For Pd2TeSeS2 (P2_1), the pressure is varied until the calculated volume per atom equals 21.1 Å³ within 0.2 Å³. All runs use rVV10 in the unnamed code. Only the following settings can be evaluated: 0, 2, 4, 6 and 8 GPa.

At 0 GPa, the initial run gives 22.7 Å³. The value so far is too high. Since pressure lowers the volume per atom, the next run uses 4 GPa, which gives 20.0 Å³. Using a linear estimate from the last two runs, the target lies at about 2.4 GPa. The nearest available setting, 2 GPa, gives 21.0 Å³. The result is close enough to the target, and the search stops after three runs.